Searching crystals of two elements for a given maximum zone-centre phonon frequency without LO shift

Task: among 14 crystals of two elements, identify one whose maximum zone-centre phonon frequency without LO shift is 632 cm⁻¹ to within 20 cm⁻¹. The maximum zone-centre phonon frequency without LO shift is obtained with PET-OMat-S calculations in UPET, one crystal at a time. The candidates and their mean nearest-neighbour distances, as found in earlier calculations, are given in the table.

\begin{tabular}{lrr}
\hline
candidate & structure & mean nearest-neighbour distance (Å) \\
\hline
CaAl2 & I4/mmm & 2.938 \\
InAu3 & Fm-3m & 2.907 \\
GeO2 & rutile & 1.899 \\
TiFe & CsCl type & 2.558 \\
WO3 & P4/nmm & 1.920 \\
Si7Ge & Pmm2 & 2.372 \\
AlCo & P2\_13 & 2.384 \\
CuAg & CsCl type & 2.679 \\
Co3Au & Cu3Au type & 2.616 \\
Co2Ni5 & Immm & 2.463 \\
NaCl & P6\_3/mmc & 2.758 \\
SnSe2 & I-42d & 2.577 \\
Ga4C3 & R-3m & 2.026 \\
Mn5Sn3 & P6\_3/mcm & 2.664 \\
\hline
\end{tabular}

Among crystals of two elements, a larger mean nearest-neighbour distance has mostly gone with a lower maximum zone-centre phonon frequency without LO shift in earlier results, and we use this to choose. Starting with Co2Ni5, the calculated maximum zone-centre phonon frequency without LO shift is 277 cm⁻¹. Too low, so Ga4C3 is tried next, with its smaller mean nearest-neighbour distance of 2.026 Å. Result: 636 cm⁻¹. We have found the crystal matching 632 cm⁻¹, after two runs.